Our question is which of 10 films with (10-10) faces has an electron affinity of 2.56 eV, allowing a tolerance of 0.09 eV. We calculate the electron affinity with PBE in GPAW, one candidate after another. For these calculations we started from crystal structures that had been relaxed with PBEsol. The table below lists the band gap of all candidates, taken from calculations done earlier.

```
candidate,crystal structure,film,band gap (eV)
ScGa2InO6(10-10),P-3m1,11.5 Å,1.894
GaN(10-10),wurtzite,11.0 Å,1.708
ScAl5SeC3S2(10-10),–,"10 Å, Sc at the surface",1.496
ZnS(10-10),wurtzite,16.4 Å,2.299
ZnO(10-10),wurtzite,11.2 Å,0.913
GaInS3(10-10),R32,7.4 Å,1.485
AlN(10-10),wurtzite,10.8 Å,2.702
InAs(10-10),wurtzite,18.7 Å,0.341
ScInN2(10-10),R-3m,3.8 Å,0.445
BN(10-10),wurtzite,13.2 Å,3.844
```

To choose among the candidates, we rely on earlier results for films with (10-10) faces. In those, a larger band gap has mostly been accompanied by a smaller electron affinity.

To get started, we calculate GaInS3(10-10) and obtain 4.79 eV. To bring the value down toward the target, we pick a crystal with a larger band gap, namely AlN(10-10) with 2.702 eV. It yields 2.95 eV. This is too high, so we next try a crystal with a larger band gap: BN(10-10), whose band gap is 3.844 eV. It gives 2.60 eV. Since this result falls within the tolerance, we have found the crystal that matches 2.56 eV, after three runs.